We want the band gap of AlGa5N6 (Cm) to come to 2.221 eV, within 0.010 eV, and ask which biaxial strain in the (001) plane achieves this. The answer comes from PBEsol calculations in VASP 6.6.1. The choice is restricted to -1.6, -0.8, 0, +0.8 and +1.6 %, since these are the only settings at which a run can be made.

We begin at +0.8 % and obtain 2.149 eV.

We are below the target, and one run cannot show the way. A second run, at −0.8 %, gives 2.267 eV.

A linear estimate from the last two runs puts the target near −0.18 %. The nearest setting we can use is 0 %, and it gives 2.225 eV.

The search is finished, since this value is close enough to 2.221 eV. It took three runs.

To keep track of the procedure, the table below shows every run in turn, from the first to the last.

| strain (%) | band gap (eV) |
|---|---|
| 0.8 | 2.149 |
| −0.8 | 2.267 |
| 0 | 2.225 |